### Search over share of Ga replaced by In for a set lattice parameter b of AlGa4AsP4 (Cm)

Goal for AlGa4AsP4 (Cm): find the share of Ga replaced by In that gives a lattice parameter b of 3.99 Å, to within 0.01 Å. Runs are done in VASP 6.6.1 at the r2SCAN level. We can set up runs at 0, 25, 50, 75 and 100 % and at no other setting.

The first setting tried is 0 %, which gives 3.89 Å. First run used the outermost setting, and the value was too low. That leaves settings on one side only. Next: 25 %, which gives 3.95 Å.

The last two runs, joined by a straight line, put the target near 42 %. Next is 50 %, the nearest available, with 4.00 Å. That meets the target: 50 %, with 4.00 Å, after three runs.

The table gives every run from this search, in order of execution.

```
share replaced (%)  b (Å)
0                    3.89
25                   3.95
50                   4.00
```